Which pressure brings the width of the top valence band of MnO2 (Fd-3m) to 1.52 eV, within 0.01 eV? PBEsol calculations in the unnamed plane-wave code are made at several settings to find out. The available settings are limited to -2, -1, 0, 0.3, 0.7 and 1.5 GPa.

A first calculation at 0.3 GPa yields 1.48 eV. The value is below the target. To find the direction, a second run is made at -1 GPa, giving 1.44 eV. A linear estimate from the last two results puts the target near 1.60 GPa. The closest setting is 1.5 GPa, which gives 1.52 eV. This lies within the tolerance of the target, so the search ends.